Finding the biaxial strain in the (001) plane that sets the maximum zone-centre phonon frequency without LO shift of CeRu2Si2 (I4/mmm)

We look for the biaxial strain in the (001) plane at which CeRu2Si2 (I4/mmm) has a maximum zone-centre phonon frequency without LO shift of 405.9 cm⁻¹, within 0.5 cm⁻¹. The runs use PBEsol in VASP. We can only run the calculations at -1.5, -1, -0.5 and 0 %.

We start at 0 %. The result is 395.8 cm⁻¹. After a first run at the end of the range that came out too low, only one direction is left. -1 % gives 403.3 cm⁻¹. The linear estimate is about -1.35 %. We use -1.5 %, the nearest setting, and obtain 405.8 cm⁻¹. That matches 405.9 cm⁻¹ within the tolerance, and the search is done.